Screening crystals that contain hafnium by their formation energy

Which of 11 crystals that contain hafnium has a formation energy of -0.4665 eV/atom, within 0.1000 eV/atom? To find out, we calculate the formation energy with r2SCAN in the unnamed plane-wave code, one candidate at a time. Before starting, it helps to look at the mean nearest-neighbour distance of the candidates, which earlier calculations have already provided.

```
candidate            mean nearest-neighbour distance (Å)
Y2Hf2O7 (C2/m)                                    2.0130
ZrHfGe2O6 (Pmm2)                                  2.0455
HfTiNb3Ru5 (Pm)                                   2.6548
Hf2TaNbGe4 (Pmmm)                                 2.6693
Hf2Ti3NbN6 (Cm)                                   2.1357
Sr2HfSnO6 (I4/m)                                  2.1678
HfTe (NiAs type)                                  2.9028
HfMoN2 (Pnnm)                                     2.2324
HfSiGe2O8 (Cmm2)                                  1.8480
Hf3SnO8 (I-42m)                                   2.0291
Hf3CoNiSi3 (Cmc2_1)                               2.4338
```

To choose among the candidates, we relied on a trend seen in earlier results for crystals that contain hafnium: a larger mean nearest-neighbour distance mostly goes with a higher formation energy. Our first choice is Hf3CoNiSi3, with a calculated formation energy of -0.8580 eV/atom. The result is below the target. Following the rule of thumb, we turn to a larger mean nearest-neighbour distance and try HfTiNb3Ru5 (2.6548 Å), which gives -0.4925 eV/atom. This crystal fulfils the target of -0.4665 eV/atom. It is the one we were looking for, found after two runs.